We want to find the biaxial strain in the (0001) plane that brings the volume per atom of LaZn5 (P6/mmm) to 17.00 Å³, give or take 0.03 Å³, using PBEsol in GPAW. Runs can be done at -2.4, -1.6, -0.8 and 0 %, but not at any setting in between or beyond.

Our starting point is 0 %, which gives 17.35 Å³. The current result is too high. Given that stretching a crystal usually gives it more volume, the setting -1.6 % is the sensible next step, and it yields 16.99 Å³. That meets the target of 17.00 Å³. The search is complete after two runs. Interpolation between the runs places exactly 17.00 Å³ at about -1.556 %.